### Strain along [11-20] under uniaxial stress as a means of setting the volume per atom of SiGe (R-3m)

The aim here is to find the strain along [11-20] under uniaxial stress for which SiGe (R-3m) has a volume per atom of 21.69 Å³, within 0.02 Å³, using PBEsol calculations in VASP. Runs are limited to 0, +1, +2 and +3 %, and no intermediate settings are available.

We begin at 0 %, which gives 21.31 Å³. So far the value is too low. It is known that stretching a crystal usually gives it more volume. The search therefore moves to +2 %, which gives 21.56 Å³. The last two results define a straight line that meets the target at about +3.0 %. At +3 %, the nearest setting available, the value is 21.68 Å³. This agrees with the target of 21.69 Å³ within the tolerance, and the search ends after three runs.